For ZnCd2SeS2 (P3m1), the biaxial strain in the (0001) plane is changed until the band gap is 1.646 eV, within 0.005 eV. All runs are done with GLLB-SC in GPAW 26.7.0. The structures used here were relaxed with PBEsol before these calculations were made. Only the values 0, +0.75, +1.5 and +2.25 % can be sampled in the calculations.

A first run at +1.5 % yields 1.720 eV. The value is too high. With one run, the direction is not yet known. A second run at +2.25 % gives 1.747 eV. The last two runs, joined by a straight line, point to about -0.56 %. At 0 %, the nearest available setting, the result is 1.646 eV. This meets the target of 1.646 eV within the tolerance. The search ends.